For AlNi2W (Heusler), we look for the pressure that brings the Fermi velocity to 3.96 ×10⁵ m/s, allowing a tolerance of 0.01 ×10⁵ m/s. Each run is a calculation with AM05 in Elk. For the structures themselves we relied on a previous relaxation with PBEsol. It is worth stating the constraint explicitly: the only settings available for runs are 0, 4, 8, 12 and 16 GPa.

The first calculation is done at 0 GPa. It gives 3.89 ×10⁵ m/s. The first run used a setting at one end of the available range, and its value came out too low. Only settings on one side remain, so the next run uses 8 GPa. It gives 4.02 ×10⁵ m/s.

From a linear estimate based on the last two runs, the target should lie near 4.3 GPa. The run at 4 GPa, as close as the settings allow, gives 3.96 ×10⁵ m/s. That lies within the tolerance of the target, so the search ends here.